Among 11 crystals that contain nitrogen, one is sought whose Young's modulus equals 275.50 GPa, to within 9.00 GPa. Candidates are calculated one after another with SevenNet-0, using SevenNet 0.13.0. For each candidate the volume per atom is known from prior calculations, as set out below.

\begin{tabular}{lrr}
\hline
candidate & structure & volume per atom (Å³) \\
\hline
Sc2GaN3 & P-3m1 & 10.829 \\
Sc4AlInN6 & C2/m & 11.220 \\
TaMoN2 & Imm2 & 10.800 \\
Ti4SN4O & Cm & 17.211 \\
Ge3Sn3N8 & Cc & 14.948 \\
Cd2Ge2N3Cl3 & R3 & 17.368 \\
Zr2NbCN2 & P-3m1 & 12.159 \\
Ti2CN & P4/mmm & 9.854 \\
Hf2Ti3MoN6 & Cm & 10.432 \\
YGa3N4 & Pm-3m & 11.419 \\
Sc4GaN5 & Immm & 11.121 \\
\hline
\end{tabular}

Among crystals that contain nitrogen, previous calculations indicate that a larger volume per atom generally accompanies a lower Young's modulus. The search is directed accordingly.

For Ti2CN, the first candidate, the Young's modulus is found to be 398.27 GPa. As the result is too high, Zr2NbCN2 is chosen next, its volume per atom of 12.159 Å³ being larger. It produces 269.87 GPa. The result matches the target of 275.50 GPa, so this crystal is the one sought, found after two runs.